For Mo4Se7S (single layer), the effective electron mass should be 0.889 mₑ, within 0.020 mₑ. Which biaxial strain in its plane gives this? PBE calculations in PySCF are used to find out. The crystal structures were relaxed beforehand with a different method, PBEsol. The choice of setting is limited to -1, 0, +1 and +2 %.

The first run is at +1 %. It gives 0.523 mₑ. This is below the target. With only one run, the direction is unclear. So we also run at -1 %. The result is 0.888 mₑ. That is close enough. The search took two runs.